Question: which of 11 crystals that contain hydrogen has a band gap of 2.73 eV, within 0.20 eV? Band gap was calculated one candidate at a time with PBEsol in VASP. Known formation energies from earlier calculations, per candidate:

| candidate | structure | formation energy (eV/atom) |
|---|---|---|
| KHCl2 | I4/mcm | -1.32 |
| Li2HCl | R-3m | -1.07 |
| TaHO3 | R-3 | -1.88 |
| ScVH2 | Pmmm | -0.27 |
| CsCuH2O2 | C2 | -0.99 |
| RbH | rock salt | -0.19 |
| K3ZnH5 | I4/mcm | -0.25 |
| Rb4HCl3 | P4/mmm | -1.52 |
| V2GeSnH2 | Pmm2 | -0.14 |
| AlGePbH | P3m1 | 0.14 |
| Sr8Sb4H2O | I4/mmm | -1.25 |

Among crystals that contain hydrogen, a higher formation energy has mostly gone with a smaller band gap in earlier results, so the search uses that.

AlGePbH first: 0.00 eV. The result is too low. CsCuH2O2, whose formation energy is -0.99 eV/atom and so lower, gives 2.34 eV. A straight line through the last two results puts the target at a formation energy of about -1.18 eV/atom. The closest remaining candidate is Sr8Sb4H2O (-1.25 eV/atom), which gives 0.94 eV. For Sr8Sb4H2O the value moved away from the target. The tendency with formation energy does not hold here. Since the value is too low, a lower formation energy is needed. TaHO3, with -1.88 eV/atom, gives 2.72 eV. That is close enough to 2.73 eV to be within the tolerance, so this crystal is the one sought.